# Screening crystals that contain niobium by maximum zone-centre phonon frequency without LO shift

This entry searches 12 crystals that contain niobium for one whose maximum zone-centre phonon frequency without LO shift is 517.85 cm⁻¹ to within 30.00 cm⁻¹. Candidates are calculated one after another with SevenNet-l3i5+D3(BJ), using SevenNet. Earlier calculations give the mean nearest-neighbour distance of each candidate, as listed in the table below.

| candidate | mean nearest-neighbour distance (Å) |
|---|---|
| Sr2ScNbO6 (C2/c) | 2.1370 |
| TaNbN2 (Imm2) | 2.2054 |
| NaLiNbSbO6 (R3) | 2.0080 |
| Ta3Nb3Br16 (Cm) | 2.6221 |
| LuNbSi2O8 (I-4m2) | 1.7177 |
| BaNaHfNbO6 (F-43m) | 2.1970 |
| LaScNb2O8 (I-4) | 1.9717 |
| NbRhPb (half-Heusler) | 2.7006 |
| CsLiTaNbO6 (R3m) | 2.0200 |
| RbLiTaNbO6 (R3m) | 2.0132 |
| Nb2Mo2O11 (R-3m) | 1.8307 |
| Y6TaNbO14 (C2/m) | 2.1037 |

The choice is guided by earlier results for crystals that contain niobium, in which the maximum zone-centre phonon frequency without LO shift mostly falls as the mean nearest-neighbour distance rises.

The search opens with CsLiTaNbO6, for which the result is 865.21 cm⁻¹. Since the result lies above the target, the next candidate should have a larger mean nearest-neighbour distance. The crystal TaNbN2, with 2.2054 Å, gives 508.58 cm⁻¹. This result lies within the tolerance, and the crystal is the one sought.